We search for the share of Pd replaced by Zn that brings the lattice parameter c of CdPd5As (P4/mmm) to 6.9143 Å ± 0.0050 Å. All runs use PBEsol in VASP 6.6.1. Runs are possible only at 0, 5, 10 and 20 %.

At 10 %, the first run gives 6.8844 Å. The result falls short of the target. With one point the direction is unknown, so we try 20 %, which gives 6.8503 Å.

From a straight line through the last two points, the target lies at about 1.2 %. The run at 0 % gives 6.9594 Å. The results at 0 % and 10 % bracket the target. We run at 5 % and get 6.9120 Å. The result meets the target of 6.9143 Å within the tolerance. The search ends after four runs.